Which of 12 crystals that contain tungsten has a minimum direct gap of 1.48 eV, within 0.03 eV? We calculate the minimum direct gap for one candidate at a time, with LDA in Quantum ESPRESSO 7.5. Before these calculations we relax all structures with rev-vdW-DF2. We already know the mean atomic mass for each candidate:

```
candidate          mean atomic mass (u)
W3MoSe8 (P-6m2)                   106.6
WMo3O8 (P-6m2)                     50.0
VReW2S8 (Imm2)                     71.8
WMoTe2Se2 (P-6m2)                 115.5
WMo3Te4S4 (Pm)                     92.5
W4Te7Se (Pm)                      142.3
W2Te3Se (P3m1)                    138.2
WSe2 (R3m)                        113.9
W3MoS8 (Imm2)                      75.3
W3MoTe8 (P-6m2)                   139.0
WMoTe3S (P3m1)                    115.8
W4Te7Se (P3m1)                    142.3
```

The choice follows a trend from earlier results for crystals that contain tungsten: a higher mean atomic mass mostly comes with a smaller minimum direct gap.

The search begins with W4Te7Se (Pm), at a minimum direct gap of 0.76 eV. This is too low. So we pick a crystal with a lower mean atomic mass: W3MoS8, with 75.3 u. It gives 1.49 eV. This is within the tolerance of the target, and the search stops after two runs.